**A target elastic constant C33 among crystals that contain indium**

Here are 8 crystals that contain indium. We want one whose elastic constant C33 comes to 91 GPa, within 6 GPa. Candidates are calculated one after another with PBE+D3 in SIESTA 5.4.2.

Earlier calculations already give the volume per atom of each candidate. The table below lists them.

| candidate | structure | volume per atom (Å³) |
|---|---|---|
| In5AsP4 | I-4 | 26.820 |
| GaInS2 | R3m | 24.365 |
| LiInTe2 | I-42d | 32.888 |
| InN | wurtzite | 16.193 |
| AlInAs2 | P-4m2 | 26.180 |
| AlIn2Sb3 | I-4m2 | 33.834 |
| AlIn2N3 | I-4m2 | 14.012 |
| GaInSe2 | R3m | 27.734 |

Past calculations on crystals that contain indium point to a trend. A larger volume per atom mostly comes with a lower elastic constant C33. This guides the choice of candidates.

Starting with AlIn2N3, we get 187 GPa.

This is above the target. A candidate with a larger volume per atom should help, and AlInAs2 has one, at 26.180 Å³. Its result is 89 GPa.

This crystal is the one the search was looking for.